Using PBEsol in VASP 6.6.1, we searched for the biaxial strain in the (100) plane that brings the strain normal to the plane of MgZn3O4 (Cm) to 1.74 %, with a tolerance of 0.20 %. The calculations could only be carried out at -2.4, -1.2, +1.2 and +2.4 %, so the answer has to be read from these settings.

A first run at +1.2 % yielded -1.32 %. Since a crystal that is stretched in a plane usually gets thinner across it, and the value found so far was too low, the search shifted to -1.2 %, where the result was 1.23 %.

The value moved toward the target but did not reach it, so we pushed on to -2.4 % and obtained 2.41 %. With the neighbouring settings -2.4 % and -1.2 % bracketing the target of 1.74 % but neither result within the tolerance, the search concluded without success. Of the two, -1.2 % came nearest, at 1.23 %. Linear interpolation between them gives an estimate of about -1.7 %.